## Search for the biaxial strain in the (001) plane that sets the density of InIr (CsCl type)

For InIr (CsCl type), the biaxial strain in the (001) plane is sought at which the density equals 14.48 g/cm³ to within 0.01 g/cm³. Each run uses PET-OMat-S in UPET. The available settings are limited to 0, +1, +2 and +3 %.

We start at 0 %, which gives 14.78 g/cm³. The value so far is too high. Since stretching a crystal usually lowers its density, the next setting is +1 %, which gives 14.76 g/cm³.

The last step went in the right direction but not far enough, so the next run is at +2 %. It gives 14.64 g/cm³. From a linear estimate through the last two points, the target lies at about +3.3 %. The run at the nearest available setting, +3 %, gives 14.48 g/cm³. The result lies within the tolerance, so the search stops here.